This search asks at which pressure B2AsN (P-4m2) reaches a mean nearest-neighbour distance of 1.7544 Å, within 0.0010 Å. VASP 6.6.1 with SG4 supplies the values. Only the settings 0, 2, 4 and 8 GPa are available for a run, and the search stays within them.

A first run at 0 GPa returns 1.7658 Å. At this point the value is too high. The next run uses 4 GPa, because pressure usually brings the atoms closer together, and it gives 1.7543 Å. That is close enough to the target of 1.7544 Å, and the search ends here. If we interpolate between the runs, we expect exactly 1.7544 Å at about 3.97 GPa.